In search of the right biaxial strain in the (0001) plane: the minimum direct gap of MgI2O6 (P3)

Using PBE+D3(BJ) in SIESTA, I looked for the biaxial strain in the (0001) plane at which the minimum direct gap of MgI2O6 (P3) equals 3.167 eV to within 0.009 eV. The settings available to me were limited to -1.6, -0.8, 0, +0.8 and +1.6 %.

At +0.8 %, the result is 3.257 eV. That is too high, and one run does not tell me which way to go, so I tried +1.6 % next. It gives 3.293 eV. That step went the wrong way, so I tried 0 %, on the other side. It gives 3.218 eV. A straight line through the last two runs reaches the target at about -1.09 %. The nearest setting available is -0.8 %, and it gives 3.173 eV. Since this is within the tolerance, there was no need for another run.